Question: at which biaxial strain in the (111) plane does the band gap of Sc2Ge2O7 (Fd-3m) reach 3.788 eV, within 0.001 eV? Calculations with PBEsol in GPAW answer it. The accessible settings are limited to -1.6, -0.8, +0.8 and +1.6 %.

At -1.6 % the first run gives 3.790 eV. With the first run at the edge of the range already too high, the remaining candidates all lie on one side. The next is +0.8 %, with 3.724 eV. With the target between the results at -1.6 % and +0.8 %, the next setting is -0.8 %, giving 3.788 eV. This matches the target of 3.788 eV within the tolerance, so the search ends after three runs.

The runs above, listed in the order in which they were carried out:

```json
[
  {"strain (%)": -1.6, "band gap (eV)": 3.790},
  {"strain (%)": 0.8, "band gap (eV)": 3.724},
  {"strain (%)": -0.8, "band gap (eV)": 3.788}
]
```